Which of the crystals of space group R-3m reaches a target Debye temperature

Among 12 crystals of space group R-3m, we look for a Debye temperature of 372.7 K within 30.0 K, computing each candidate with PET-OMAD-S in UPET.

For each candidate we already know the mean atomic mass, given below:

| candidate | mean atomic mass (u) |
|---|---|
| Sb4C3 | 75 |
| NbV2B6 | 29 |
| Ti3SiS8 | 36 |
| CsYS2 | 71 |
| LiMoS2 | 42 |
| K3Cu3P2 | 46 |
| LiBiSe2 | 93 |
| YMg2B6 | 22 |
| Sr2NCl | 56 |
| YScAl2N4 | 30 |
| IrPb | 200 |
| SiGe | 50 |

Among crystals of space group R-3m, a higher mean atomic mass has mostly gone together with a lower Debye temperature in earlier results, and the search makes use of this.

We start with Sr2NCl. The calculation gives 318.3 K. The result lies below the target. We move to a lower mean atomic mass and choose K3Cu3P2 (46 u), which yields 223.1 K. The result for K3Cu3P2 moves away from the target, against the rule of thumb. The mean atomic mass is not all that counts. We continue the search. To raise the result, we pick YMg2B6, whose mean atomic mass is lower at 22 u. The calculation gives 889.9 K. The last two results define a line that meets the target at a mean atomic mass of roughly 41 u. We choose LiMoS2, with 42 u, and get 401.8 K. This crystal matches the target of 372.7 K, and the search stops after four runs.